Goal: find the strain along [110] under uniaxial stress at which the minimum optical phonon frequency of ZrO2 (P4_2/nmc) reaches 92.20 cm⁻¹, within 2.00 cm⁻¹. Calculations with PBEsol in VASP 6.6.1 answer this. The settings open to us are limited to 0, +1, +2 and +3 %.

A first calculation at +1 % yields 106.33 cm⁻¹.
The value is above the target. A single run says nothing about direction, so +3 % is tried as well and gives 77.42 cm⁻¹.
The last two runs give a linear estimate of about +2.0 %. Nearest available: +2 %, with 93.12 cm⁻¹.
Target reached within the tolerance after three runs, so no further runs are needed.

Table of these runs, chronological:

\begin{tabular}{lr}
\hline
strain (\%) & min. optical phonon at Γ (cm⁻¹) \\
\hline
1 & 106.33 \\
3 & 77.42 \\
2 & 93.12 \\
\hline
\end{tabular}